### Tuning the volume per atom of BN (wurtzite) through the biaxial strain in the (11-20) plane

We ask at which biaxial strain in the (11-20) plane the volume per atom of BN (wurtzite) reaches 5.72 Å³ within 0.02 Å³, and answer this with PBEsol calculations in VASP. We compute this quantity only at -1.6, -0.8, 0, +0.8 and +1.6 %.

Starting at −0.8 %, we obtain a value of 5.80 Å³. With the current value too high, we turn to −1.6 %, because stretching a crystal usually gives it more volume. This run yields 5.72 Å³. The result meets the tolerance, and no further runs are needed.